We look for the biaxial strain in the (001) plane at which Cr5Te8 (C2/m) has a mean nearest-neighbour distance of 2.6308 Å, within 0.0010 Å. The runs use LDA in the unnamed code. The set of settings for which results can be obtained is limited to -1, 0, +1 and +2 %.

At +2 %, the first run yields 2.6423 Å. The last result is too high, and stretching a crystal usually moves its atoms apart. Accordingly, +1 % is tried next. It yields 2.6382 Å. The linear estimate from the last two runs is about -0.8 %. The next run is at the nearest setting, -1 %, and gives 2.6271 Å. A line through the last two points meets the target at about -0.3 %. The run at 0 %, the nearest setting, yields 2.6328 Å. Result: no setting is within the tolerance. The target 2.6308 Å is bracketed by the neighbours -1 % and 0 %, but both miss it. Closest: 0 %, with 2.6328 Å. Linear estimate for the target: about -0.4 %.

The following table gives all runs in chronological order.

| strain (%) | mean nearest-neighbour distance (Å) |
|---|---|
| 2 | 2.6423 |
| 1 | 2.6382 |
| -1 | 2.6271 |
| 0 | 2.6328 |